**Searching crystals with the antifluorite structure for a target transverse speed of sound**

To find which of 10 crystals with the antifluorite structure reaches a transverse speed of sound of 9.892 km/s within 0.200 km/s, calculations with HSE06 in the unnamed plane-wave code are made candidate by candidate.

Values of the volume per atom for all candidates are available from earlier calculations and appear below.

| candidate | volume per atom (Å³) |
|---|---|
| Zn2Ge | 18.2 |
| Al2Co | 14.6 |
| In2Pd | 21.9 |
| Zn2Sn | 22.0 |
| In2Rh | 21.0 |
| Mg2C | 13.2 |
| Be2C | 6.7 |
| Zn2Si | 17.2 |
| Cd2Si | 22.3 |
| Rb2O | 25.9 |

The choice is guided by earlier results for crystals with the antifluorite structure: in these, a larger volume per atom mostly comes with a lower transverse speed of sound.

Calculated first, Mg2C gives 5.911 km/s. The value falls short, so the choice falls on a smaller volume per atom: Be2C (6.7 Å³) yields 9.965 km/s. The crystal thus meets the target within the tolerance, and the search ended.